The task: find one of 10 point defects in crystals that contain bismuth whose change in volume per atom is -2.625 %, within 0.070 %. We calculate candidates one by one with PBE+D3(BJ) in VASP. Here is the distance to the site's neighbours of each candidate, as known from earlier calculations.

| candidate | crystal structure | defect | mean distance to neighbours (Å) |
|---|---|---|---|
| BiSBr | Pnma | Pb-doped, cell of 24 atoms | 2.91 |
| BiI | C2/m | S-doped, cell of 24 atoms | 2.61 |
| BiAsTe2Se | R3m | 14.3% P | 2.82 |
| BiSbTe2S | R3m | 14.3% Pb | 2.87 |
| BiSbSe3 | Pnma | 12.5% Sn | 3.00 |
| Bi4Te3S3 | R3m | Se-doped, cell of 30 atoms | 3.05 |
| BiSb5Te6 | P3m1 | Se-doped, cell of 36 atoms | 2.84 |
| Bi4Se3 | R-3m | Pb-doped, cell of 28 atoms | 3.05 |
| MnBi2Te4 | R-3m | I-doped, cell of 28 atoms | 3.00 |
| BiSe | P-3m1 | 16.7% S | 2.98 |

Earlier results for point defects in crystals that contain bismuth show that those with a larger distance to the site's neighbours mostly have a larger change in volume per atom. We use this to guide the choice.

The first candidate is BiSe with 16.7% S. Its change in volume per atom comes out as -1.475 %.

We need a lower value, so we move to a smaller distance to the site's neighbours. BiAsTe2Se with 14.3% P has 2.82 Å and gives -1.156 %.

Against expectation, BiAsTe2Se with 14.3% P takes us further from the target. Other factors besides the distance to the site's neighbours matter. We keep searching. We need a lower value, so we move to a smaller distance to the site's neighbours. S-doped BiI has 2.61 Å and gives -2.606 %.

This is the crystal we are looking for, so the search ends.